Among 13 films with (010) faces, we seek one whose ionisation energy equals 3.7 eV within 0.2 eV. The ionisation energy is computed with r2SCAN+D3(BJ)-ATM in the unnamed plane-wave code, for a single candidate per run.

We begin from values obtained in earlier calculations. The mean nearest-neighbour distance of each candidate is shown below.

| candidate | crystal structure | film | mean nearest-neighbour distance (Å) |
|---|---|---|---|
| SrCa4O5(010) | C2/m | 3.4 Å | 2.16 |
| Mg3Cd2O5(010) | Immm | 6.7 Å | 2.15 |
| HfSiO4(010) | Cmmm | 6.5 Å | 1.81 |
| NbGaO4(010) | P2/c | 11.1 Å | 1.89 |
| La5As4P(010) | Immm | 6.1 Å | 2.96 |
| Nb2AsP(010) | Pc | 9.6 Å | 2.50 |
| SrCaZn4P4(010) | C2/m | 6.0 Å | 2.48 |
| In2O3(010) | Pbcn | 11.0 Å | 2.11 |
| Nb2Se3(010) | P2_1/m | 5.2 Å | 2.52 |
| AlGa4InN6(010) | Cm | 14.7 Å | 1.91 |
| Cu2GeS3(010) | Cc | 11.3 Å | 2.22 |
| Sc2TaNbO8(010) | Cmmm | 10.4 Å | 1.97 |
| ZnHg2Te2S(010) | – | 13 Å, S at the surface | 2.54 |

Among films with (010) faces, a larger mean nearest-neighbour distance mostly goes with a lower ionisation energy, as earlier results show. We use this to choose which candidate to calculate.

We begin with HfSiO4(010). Result: 7.6 eV. The value exceeds the target. A candidate with a larger mean nearest-neighbour distance is Nb2Se3(010) (2.52 Å), and its result is 4.8 eV. We are above the target and go to a larger mean nearest-neighbour distance: the calculation for La5As4P(010), with a mean nearest-neighbour distance of 2.96 Å, yields 3.7 eV. Hence this crystal is the one we set out to find, and the search ends.